## Adjusting the strain along [010] under uniaxial stress until LiAg3Ir2O6 (C2/m) has the wanted volume per atom

I search for the strain along [010] under uniaxial stress that gives LiAg3Ir2O6 (C2/m) a volume per atom of 13.033 Å³, within 0.009 Å³. The runs use PBE in VASP. The available runs cover -3, -2, -1 and 0 %, with nothing in between.

The first run, at 0 %, gives 13.088 Å³. So far the value comes out too high. I choose -2 % next because stretching a crystal usually gives it more volume, and it gives 12.972 Å³. The linear estimate from the last two runs puts the target at about -0.9 %. At -1 %, the closest setting I can use, the value is 13.032 Å³. This lies within the tolerance, so I stop the search.